We calculate the density of Be2PtRu (P4/mmm) with PBE in SIESTA at several values of the pressure until it equals 12.088 g/cm³ within 0.008 g/cm³. Runs are possible only at 0, 2, 4, 6 and 8 GPa.

Start at 0 GPa, which gives 11.971 g/cm³. So far the value is too low, and pressure raises the density. This points to 2 GPa, giving 12.017 g/cm³. A linear estimate puts the target at about 5.1 GPa, so 6 GPa is next and gives 12.091 g/cm³. 6 GPa meets the target with 12.091 g/cm³. Total: three runs.